Matching a target transverse speed of sound among crystals that contain lanthanum

The transverse speed of sound of 13 crystals that contain lanthanum is not yet known. One with 1.95 km/s, within 0.06 km/s, is wanted. They are calculated one at a time with optB88-vdW in CP2K. The candidates and their known mean atomic mass are as follows:

\begin{tabular}{lrr}
\hline
candidate & structure & mean atomic mass (u) \\
\hline
La2AlSi & Amm2 & 83 \\
LaB6 & Pm-3m & 29 \\
LaTlTe2 & R-3m & 150 \\
LaTlSe2 & R-3m & 125 \\
La2CdS4 & spinel & 74 \\
LaAg & CsCl type & 123 \\
La4PTe3 & Pm-3m & 121 \\
LaTlS2 & R-3m & 102 \\
LaSc3As4 & Pm-3m & 72 \\
LaH2 & fluorite & 47 \\
KLaTe2 & R-3m & 108 \\
CsLaTe2 & R-3m & 132 \\
LaS & rock salt & 85 \\
\hline
\end{tabular}

Earlier results for crystals that contain lanthanum show that a higher mean atomic mass mostly goes with a lower transverse speed of sound. This guides the choice among the candidates.

The first candidate is La2CdS4. Its transverse speed of sound comes out at 2.05 km/s. The result is above the target, so a crystal with a higher mean atomic mass comes next. This is La2AlSi, with 83 u. Its result is 2.65 km/s. This is a step away from the target, contrary to the rule of thumb. The mean atomic mass of La2AlSi did not predict it well. The search continues. Since the result was above the target, I moved to a higher mean atomic mass and tried KLaTe2 (108 u), which gave 1.91 km/s. This is the crystal sought. The search took three runs.